Finding a crystal with a given formation energy among crystals of space group C2/m

The question is which of 9 crystals of space group C2/m has a formation energy of -0.227 eV/atom within 0.050 eV/atom. To answer it, we calculate the formation energy with PBE in VASP, taking the candidates one by one.

The mean atomic mass of each candidate is known beforehand and is listed below.

| candidate | mean atomic mass (u) |
|---|---|
| YSc4AlN6 | 31.6 |
| Cd4Pd3 | 109.8 |
| CoRu | 80.0 |
| Ti4CrWN6 | 42.6 |
| LuAg2RuO4 | 69.5 |
| Pr7V4C9 | 64.9 |
| SnO2 | 50.2 |
| LiAu7O4 | 120.8 |
| Ti2Ta3C5 | 69.9 |

For crystals of space group C2/m, earlier results suggest that the mean atomic mass and the formation energy tend to rise together: a higher mean atomic mass mostly comes with a higher formation energy. This helps us choose among the candidates. We start with SnO2, whose formation energy comes out as -1.505 eV/atom. To raise the result, a candidate with a higher mean atomic mass is selected: Cd4Pd3 (109.8 u), giving -0.210 eV/atom. That falls within the tolerance, so the search ends here with this crystal after two runs.